### A chosen transverse speed of sound sought among crystals that contain zinc

Calculations with PBEsol in VASP 6.6.1 were used to find, among 14 crystals that contain zinc, one whose transverse speed of sound is 3.25 km/s, within 0.06 km/s. One candidate was calculated at a time.

The candidates are listed below together with their mean atomic mass, known from before.

| candidate | structure | mean atomic mass (u) |
|---|---|---|
| ZnTe | P6_222 | 96.5 |
| MgZnFeH6 | F-43m | 16.8 |
| ZnSe | zinc blende | 72.2 |
| CsZn4AsN2 | P4/mmm | 62.2 |
| Li2MgZnAs2 | P-4m2 | 42.2 |
| MgZnS2 | P-4m2 | 38.5 |
| Zn3CdHgS5 | R3m | 66.9 |
| CaZnO2 | C2/m | 34.4 |
| HfZnGa2N4 | I-42m | 54.9 |
| Y2ZnS4 | spinel | 53.1 |
| CaZn2O3 | I-4m2 | 36.5 |
| Mg3ZnGe2O8 | P-3m1 | 29.4 |
| Li4MgZn3As4 | P-43m | 45.7 |
| Zn2Hg2TeS3 | P3m1 | 94.5 |

Earlier results for crystals that contain zinc show that those with a higher mean atomic mass mostly have a lower transverse speed of sound, and this was used to guide the choice of candidates. The search was started with Y2ZnS4, which gave 2.78 km/s. Too low, so the search moved to a lower mean atomic mass, choosing CaZnO2 at 34.4 u. It gave 3.56 km/s. From a straight line through the last two results, a mean atomic mass of about 41.8 u would be needed. Li2MgZnAs2, with 42.2 u, is the closest of those left and gave 3.21 km/s. This lies within the tolerance, and the search was stopped after three runs, with this crystal as the result.